The question is which share of Mg replaced by Zn brings the volume per atom of MgO (rock salt) to 9.225 Å³, within 0.010 Å³. Calculations with LDA in GPAW answer it. The set of possible settings is limited to 0, 25, 50, 75 and 100 %.

First setting: 100 %. Result: 9.289 Å³.

The first setting lay at the edge of the range. The resulting value was too high. The search could only continue in one direction. It continued with 75 %. The value there is 9.230 Å³.

This is close enough to 9.225 Å³. The search is complete.